### Candidates for a target effective hole mass among crystals of space group Cm

Target: an effective hole mass of 1.3 mₑ, within 0.1 mₑ, among 11 crystals of space group Cm. Each candidate is calculated separately with PBEsol in VASP 6.6.1. Earlier calculations give the following values of the band gap for the candidates.

| candidate | band gap (eV) |
|---|---|
| AlGa4InAs5P | 0.516 |
| MgZn2CdSe2S2 | 1.554 |
| LaSb3O8 | 1.459 |
| AlB3P2N2 | 0.661 |
| Al2Ga3InAs4N2 | 0.721 |
| Zn4Be2Te2Se3S | 0.981 |
| Sc3Al2BN6 | 2.176 |
| Zn3HgTeSe3 | 0.371 |
| K4AgAuSbP | 1.003 |
| NaLuC4 | 2.093 |
| Al3Sb2As | 0.733 |

Trend for crystals of space group Cm from earlier results: larger band gap, mostly larger effective hole mass. The search follows this trend.

The first candidate is AlGa4InAs5P. Its effective hole mass comes out as 0.1 mₑ. The result is too low. LaSb3O8, with a larger band gap of 1.459 eV, follows and gives 2.1 mₑ. By a linear estimate, the target corresponds to a band gap of roughly 1.082 eV. Of those left, K4AgAuSbP, at 1.003 eV, is the closest and yields 1.4 mₑ. This crystal satisfies the tolerance for the target value 1.3 mₑ, which ends the search after three runs.